**FeCo2Ni (Cmmm): setting the density by way of the biaxial strain in the (001) plane**

For FeCo2Ni (Cmmm), where does the density hit 8.793 g/cm³, to within 0.008 g/cm³, as we vary the biaxial strain in the (001) plane? We find out with EAM in LAMMPS 22 Jul 2025. Now, runs can be done at -1.5, -1, -0.5 and 0 %, but not at any other setting.

First we try -0.5 %. That gives 8.696 g/cm³. The value so far is too low, and since stretching a crystal usually lowers its density, the next setting to try is -1 %, which gives 8.747 g/cm³. Following a straight line through the last two results lands us near -1.45 %. Running at the closest setting, -1.5 %, we get 8.796 g/cm³. That is within the tolerance of the target, so the search stops here.